Searching point defects in crystals that contain nitrogen for a target defect formation energy

One candidate at a time, PET-OMat-S calculations in UPET give the defect formation energy of 10 point defects in crystals that contain nitrogen, with the aim of reaching 5.66 eV within 0.30 eV.

Earlier calculations give the following outward shift of the neighbours for each of the candidates.

```
candidate	crystal structure	defect	mean outward shift of neighbours (Å)
AlGaInN3	P3m1	Al vacancy (site 2 of 2), cell of 35 atoms	0.438
AlGa2In2N5	R3m	In vacancy (site 2 of 2), cell of 39 atoms	0.108
AlIn3N4	P3m1	In vacancy (site 2 of 3), cell of 31 atoms	0.193
GaIn5N6	P3m1	N vacancy (site 6 of 6), cell of 35 atoms	0.070
YAl2InN4	P3m1	Y-on-In antisite, +3% biaxial strain in the (0001) plane, cell of 32 atoms	0.048
TiW2CN2	P-6m2	W-on-Ti antisite, cell of 24 atoms	-0.019
Mg2SiSnN4	I-4	Mg vacancy (site 1 of 2), cell of 31 atoms	0.228
Nb2N	P-31m	N vacancy (site 1 of 2), cell of 26 atoms	0.017
GaAlN2	P3m1	Ga vacancy, cell of 35 atoms	0.168
AlGa3P2N2	Cm	Ga vacancy (next to 2 N), cell of 31 atoms	0.268
```

Earlier results for point defects in crystals that contain nitrogen show that those with a larger outward shift of the neighbours mostly have a higher defect formation energy. This guides the choice of the next candidate.

1. For the first candidate, the N vacancy in GaIn5N6, the calculated defect formation energy is 1.64 eV.
2. With the value too low, a candidate with a larger outward shift of the neighbours follows. The Mg vacancy in Mg2SiSnN4, whose outward shift of the neighbours is 0.228 Å, gives 6.14 eV.
3. A straight line through the last two results puts the target at an outward shift of the neighbours of about 0.211 Å. Of the candidates left, the In vacancy in AlIn3N4 comes nearest (0.193 Å), and it gives 5.79 eV.

This is the crystal sought, since its result meets the target of 5.66 eV.